### Biaxial strain in the (0001) plane as a control on the in-plane stress of ZrHfAl4C5 (R3m)

For ZrHfAl4C5 (R3m), the question is which biaxial strain in the (0001) plane yields an in-plane stress of −7.98 GPa within 0.70 GPa. Calculations with MACE-MPA-0, carried out in MACE 0.3.16, provide the answer. No settings other than -1.6, -0.8, +0.8 and +1.6 % were considered in the runs.

We begin at +1.6 %, where the calculation yields 6.20 GPa. The current value is too high, and the physics offers a clear guide here: more stretching needs more tensile stress. Following this, the search turns to +0.8 %, where the value is 3.31 GPa. From a linear estimate based on the last two runs, the target should lie near −2.33 %. A run at the nearest available setting, −1.6 %, gives −8.26 GPa. The value falls within the tolerance, and the search stops here, having used three runs.